Among 13 crystals of two elements, a crystal with a Debye temperature of 507 K, within 10 K, is sought. Candidates are calculated one after the other with MACE-MPA-0 in MACE. The following table gives the mean atomic mass, already known, for each candidate.

| candidate | mean atomic mass (u) |
|---|---|
| GaRu (CsCl type) | 85 |
| Co11Rh (Pmm2) | 63 |
| Ba2Si3 (Imm2) | 72 |
| LiPt3 (Cu3Au type) | 148 |
| PdSe2 (Pa-3) | 88 |
| Co2Cu3 (R-3m) | 62 |
| LaSn4 (Cmcm) | 123 |
| Si7Ge (P-43m) | 34 |
| In4Cu (Ccce) | 105 |
| WAs2 (P6_3/mmc) | 111 |
| LuAl3 (Cu3Au type) | 64 |
| PtIr3 (Cu3Au type) | 193 |
| W6Mo (C2/m) | 171 |

For crystals of two elements, it is known from earlier results that a higher mean atomic mass mostly goes with a lower Debye temperature. Candidates are chosen with this in mind.

A first calculation was made for PtIr3, giving 382 K.

The value is too low. The search moves to a lower mean atomic mass. For LaSn4, with 123 u, the result is 182 K.

The result for LaSn4 moved away from the target, against the rule of thumb, so the mean atomic mass is evidently not all that counts. The search was continued. To bring the result up, a candidate with a lower mean atomic mass is needed. The next calculation is for Si7Ge, with a mean atomic mass of 34 u, and gives 506 K.

The target of 507 K is met by this crystal, so the search is ended here.